One candidate at a time, LDA calculations in CP2K give the elastic constant C12 of 12 crystals of space group I-42d, with the aim of reaching 58.30 GPa within 0.70 GPa.

For each candidate, the volume per atom is already known from earlier calculations and is given below.

| candidate | volume per atom (Å³) |
|---|---|
| TlAgSe2 | 27.78 |
| CuInS2 | 20.29 |
| ZnPbP2 | 22.56 |
| In2AsP | 26.22 |
| CdSnP2 | 24.39 |
| Al2GeSe | 22.98 |
| ZnGeSb2 | 27.32 |
| GaAgTe2 | 29.39 |
| CdSnSb2 | 33.20 |
| CdSnAs2 | 27.15 |
| InCuSe2 | 23.64 |
| MgSiP2 | 20.40 |

Since earlier results for crystals of space group I-42d show that those with a larger volume per atom mostly have a lower elastic constant C12, the volume per atom of each candidate offered a guide to where its elastic constant C12 would lie.

The first candidate is CdSnSb2, and its elastic constant C12 comes out as 37.08 GPa.

This is too low, so a crystal with a smaller volume per atom is next: InCuSe2, whose volume per atom is 23.64 Å³. It gives 58.50 GPa.

This is the crystal sought, since its result meets the target of 58.30 GPa.